At which strain along [010] under uniaxial stress does the uniaxial stress of Al2Ru (Fddd) reach 2.3 GPa, within 0.5 GPa? This is determined here through mBEEF calculations in VASP. The runs were restricted to -1.5, -0.75, +0.75 and +1.5 %, and no other settings can be evaluated.

The run at -0.75 % returns -2.5 GPa. At this stage the result is too low. It is known that more stretching needs more tensile stress. The search therefore moves to +0.75 %, where the value is 2.3 GPa. This lies within the tolerance, and the search ends here.